Here we search for a band gap of 1.725 eV, within 0.200 eV, among 12 crystals that contain aluminium. Candidates are calculated one at a time with PBEsol in CP2K. The atomic positions and cell shapes were relaxed with PBE first.

The following table gives the known mean atomic mass for each candidate.

| candidate | structure | mean atomic mass (u) |
|---|---|---|
| Al2O3 | R-3c | 20 |
| YSc2AlN4 | I-4m2 | 33 |
| TaAl2Ni | Heusler | 73 |
| LaYAl2O6 | P4/mmm | 38 |
| AlRu | CsCl type | 64 |
| Al2GaInN4 | P4mm | 37 |
| KAlMo2O8 | P-3m1 | 32 |
| TiTaAl6 | P4/mmm | 49 |
| La2ScAlO6 | P4/mmm | 45 |
| Al3CoNiPt | C2/m | 66 |
| Y2ScAlN4 | P-42m | 38 |
| AlNi | CsCl type | 43 |

Among crystals that contain aluminium, earlier results show the band gap mostly falling as the mean atomic mass rises: a higher mean atomic mass usually means a smaller band gap. This guides the search.

First we calculate Al2GaInN4 and obtain 0.000 eV. That is too low, so the next candidate should have a lower mean atomic mass: Al2O3, with 20 u. It gives 5.705 eV. The last two results, joined by a straight line, point to a mean atomic mass of about 32 u. Among those left, KAlMo2O8 is closest at 32 u. It gives 3.838 eV. The result is above the target. We therefore pick a crystal with a higher mean atomic mass, YSc2AlN4 (33 u), and get 0.332 eV. The search ends here without a hit. The rule that guided it, combined with what we computed, points to a mean atomic mass somewhere from 32 u to 33 u. There is no untried candidate in that interval, so we stop. For the record, the closest result was the one for YSc2AlN4, at 0.332 eV.